Choosing the biaxial strain in the (001) plane for W (bcc) to reach a set Fermi velocity

This search looks for the biaxial strain in the (001) plane that brings the Fermi velocity of W (bcc) to 8.07 ×10⁵ m/s, with a tolerance of 0.04 ×10⁵ m/s, using r2SCAN calculations run in the unnamed plane-wave code. The available settings for this search are -3, -1.5, 0, +1.5 and +3 %, so the answer has to be taken from these alone.

The first run, at +1.5 %, gives 8.34 ×10⁵ m/s. The first value is too high. A run at -1.5 % is needed to establish the direction, and it gives 8.75 ×10⁵ m/s. Based on a linear estimate through the last two runs, the target should lie at about +3.5 %. At +3 %, the nearest available setting, the result is 8.04 ×10⁵ m/s. The search is therefore complete after three runs.